Searching among crystals that contain scandium for a chosen maximum zone-centre phonon frequency without LO shift

Among 15 crystals that contain scandium, the search is for a crystal with a maximum zone-centre phonon frequency without LO shift of 708.5 cm⁻¹, allowing 20.0 cm⁻¹. Each candidate's maximum zone-centre phonon frequency without LO shift is computed in turn with MACE-MPA-0 in MACE. The table below lists the candidates together with their volume per atom, as obtained in earlier calculations.

```
candidate    structure  volume per atom (Å³)
ScAl2InO6       P2_1/c                11.216
ScTi2AlO6       P4/mmm                11.010
ScInO2        P6_3/mmc                14.783
Y2ScInN4         I-4m2                13.507
HoScSb2           R-3m                27.415
LiMg2Sc3In2      P-4m2                22.058
Sc2AlGa2N5        R-3m                10.167
ScCd2SbO6        Fm-3m                12.984
YSc6InN8          Pmm2                12.106
Sr2ScNbO6         Pmm2                13.938
ScFePd            Imma                16.189
MgSc2C2          P-6m2                15.089
ScAl3Ga2N6          Cm                11.545
LaScO3          I4/mcm                13.391
ScRe6Ge6        P6/mmm                15.991
```

For crystals that contain scandium, earlier work suggests a general tendency: where the volume per atom is larger, the maximum zone-centre phonon frequency without LO shift is mostly lower. The search makes use of this. The search starts with ScAl2InO6, which gives 755.7 cm⁻¹. The result exceeds the target, and the search turns to a larger volume per atom. The choice is YSc6InN8, at 12.106 Å³, which yields 599.1 cm⁻¹. With the value below the target, ScAl3Ga2N6 is chosen for its smaller volume per atom of 11.545 Å³. Its result is 716.0 cm⁻¹. This crystal is therefore the one sought, and the search ends here.